## Exercise: searching crystals that contain scandium for a wanted effective hole mass

Which crystal has an effective hole mass of 1.114 mₑ, within 0.060 mₑ? There are 10 crystals that contain scandium to choose from. We calculate the effective hole mass for one at a time, with PBE in SIESTA 5.4.2. The structures used here come from an earlier relaxation with PBEsol. We already know the band gap of every candidate from earlier calculations. The values are as follows.

| candidate | structure | band gap (eV) |
|---|---|---|
| Sc2Al2InN5 | R3m | 0.9 |
| Sc2ZrPbO6 | R32 | 2.3 |
| Rb2ScAgCl6 | P4/mmm | 1.7 |
| Y2ScAlGa4N8 | P3m1 | 1.9 |
| ScAlO3 | R3c | 4.8 |
| NaScTe2 | I4/mcm | 0.7 |
| ScAl2InO6 | P-3m1 | 3.0 |
| YScAl2O6 | R32 | 4.1 |
| ScGaIn2O6 | R3 | 2.4 |
| Y4Sc3InN8 | P2/m | 0.4 |

Earlier results for crystals that contain scandium show that those with a larger band gap mostly have a larger effective hole mass. We use this to choose the next candidate.

For YScAl2O6, the first candidate, we get 0.931 mₑ. The value is below the target. The next candidate should have a larger band gap. We take ScAlO3, whose band gap is 4.8 eV. The result is 1.116 mₑ. This crystal meets the target of 1.114 mₑ. We stop after two runs.